Task: find the share of Pt replaced by Cu at which the volume per atom of Pt (fcc) reaches 14.52 Å³, within 0.20 Å³. Calculations with MEAM in LAMMPS. Runs are available only at 0, 25, 50, 75 and 100 %.

The first calculation, at 75 %, gives 12.72 Å³.

Value too low. Probe at 25 % to find the direction: 14.38 Å³. That meets the tolerance. No further runs needed.